# Band gap among crystals that contain copper

The task is to identify which of 10 crystals that contain copper has a band gap within 0.07 eV of 1.94 eV, calculating the band gap with r2SCAN0 in VASP for one candidate at a time. Known values of mean atomic mass for all candidates:

\begin{tabular}{lrr}
\hline
candidate & structure & mean atomic mass (u) \\
\hline
In2CuAgSe4 & I-4 & 90 \\
AlCuTe2 & I-42d & 86 \\
Cu2O & Pn-3m & 48 \\
Cu2Se & Pn-3m & 69 \\
Cu2HgSiSe4 & I-42m & 84 \\
TlCu2BSe4 & I-4 & 82 \\
Cu2S & Pn-3m & 53 \\
CuBSe2 & I-42d & 58 \\
InCuSe2 & I-42d & 84 \\
ZnCu2GeSe2S2 & Fmm2 & 61 \\
\hline
\end{tabular}

For crystals that contain copper, earlier results indicate that the band gap is mostly smaller where the mean atomic mass is higher. The choice of candidates follows this trend.

First, CuBSe2 is calculated. Its band gap is 3.23 eV. The result exceeds the target. Moving to a higher mean atomic mass, we take TlCu2BSe4 (82 u), which gives 1.91 eV. This crystal fits the requirement within the tolerance, which completes the search after two runs.